Objective: one of 12 crystals that contain boron with a band gap of 4.527 eV, to within 0.200 eV. Method: PBE+D3 in VASP 6.6.1, one candidate per run. From earlier calculations, the candidates have the following mean nearest-neighbour distances:

\begin{tabular}{lrr}
\hline
candidate & structure & mean nearest-neighbour distance (Å) \\
\hline
InBP2 & P3m1 & 2.13 \\
BN & zinc blende & 1.57 \\
BP & zinc blende & 1.96 \\
InB3As4 & P-43m & 2.21 \\
B2PN & Cm & 1.62 \\
GaBP2 & P3m1 & 2.08 \\
AlBPN & P-6m2 & 1.83 \\
BP & NiAs type & 2.16 \\
BAs & zinc blende & 2.07 \\
AlBP2 & P-4m2 & 2.11 \\
BP & rock salt & 2.14 \\
KBe2BO3F2 & R-3c & 1.60 \\
\hline
\end{tabular}

Candidates are ordered using a trend found earlier for crystals that contain boron, in which a larger mean nearest-neighbour distance mostly goes with a smaller band gap.

The first calculation, for B2PN, yields 0.000 eV.

The result is too low. Next is a crystal with a smaller mean nearest-neighbour distance: BN, with 1.57 Å. It gives 4.458 eV.

This is the crystal that was sought, and the search ends.